This search covers 10 single layers. The target is an electron affinity of 2.090 eV, within 0.100 eV, and each candidate gets its own PBE+rVV10L run in VASP 6.6.1. Geometries were taken from an earlier relaxation with PBE+D3(BJ). For each candidate, the band gap is known from earlier calculations:

```
candidate  band gap (eV)
HfSeS                0.7
MgH2O2               3.2
PtSe2                1.3
Ti2SeS3              0.4
Bi2TeSe2             1.2
ZrSe2                0.4
GaS                  2.5
PbO                  2.6
ZrHf2S6              1.1
ZrCl2                1.0
```

Earlier results for single layers show that a larger band gap mostly goes with a smaller electron affinity. This guides the choice.

First candidate: GaS, with 3.780 eV.

Above target. MgH2O2 has a larger band gap, 3.2 eV, and gives 1.275 eV.

The value is below the target. We move to a smaller band gap and try PbO (2.6 eV), which gives 2.127 eV.

This crystal fits, and the search is done after three runs.